## Looking through films that contain aluminium for the right electron affinity

The task is to find which of 10 films that contain aluminium has an electron affinity of 4.29 eV, within 0.04 eV. We shall calculate the electron affinity with LDA in CP2K 2026.2, taking one candidate after another. A separate method, r2SCAN, was used to relax the crystal structures before these calculations were run. The table below lists the band gap of each candidate, taken from earlier calculations.

\begin{tabular}{lrrr}
\hline
candidate & crystal structure & film & band gap (eV) \\
\hline
Al2Ga3As5(100) & I-4m2 & 4.0 Å & 1.70 \\
Al4SbAs3(010) & Cm & 10.3 Å & 0.74 \\
ScAl2InN4(11-20) & P3m1 & 6.6 Å & 1.58 \\
AlBN2(11-20) & P3m1 & 5.7 Å & 2.45 \\
GaAlP2(11-20) & P3m1 & 3.8 Å & 1.99 \\
Al4As3P(010) & Cm & 6.0 Å & 1.11 \\
AlInP2(100) & P-4m2 & 14.0 Å & 0.91 \\
Al2GaInN4(010) & Cm & 8.1 Å & 1.49 \\
AlCuS2(110) & I-42d & 5.6 Å & 1.14 \\
Al3Ga2As5(11-20) & R3m & 8.0 Å & 1.11 \\
\hline
\end{tabular}

Among films that contain aluminium, a larger band gap has mostly gone with a smaller electron affinity in earlier results, and this helps us decide what to try next.

The first candidate is ScAl2InN4(11-20). Its electron affinity comes out as 3.58 eV. Too low. Following the rule of thumb, we move to a smaller band gap and try AlInP2(100) (0.91 eV), which gives 4.53 eV. The result is above the target, so the next candidate should have a larger band gap. We choose AlCuS2(110), with 1.14 eV, and get 4.66 eV. Against the rule of thumb, AlCuS2(110) takes us further from the target. This shows that band gap is not the only thing that matters, but we continue. We are above the target, so we go to Al2GaInN4(010), whose band gap is larger at 1.49 eV. This gives 4.27 eV. This lies within the tolerance, so we have found our crystal after four runs.